TiVSi2Ge2 (F222): setting the mean nearest-neighbour distance by thickness of a film with (110) faces

At which thickness of a film with (110) faces does the mean nearest-neighbour distance of TiVSi2Ge2 (F222) reach 2.4846 Å, within 0.0040 Å? We answer this with PBEsol calculations in the unnamed plane-wave code. Runs are restricted to 4.1, 6.2, 8.2 and 10.3 Å, and no other settings can be requested.

The search begins at 6.2 Å, with a result of 2.4275 Å. The value is too low. With a single point the direction is unclear, so we try 4.1 Å, which gives 2.4121 Å. Wrong direction. A run at 8.2 Å, on the opposite side, yields 2.4856 Å. This is within the tolerance, so the search ends.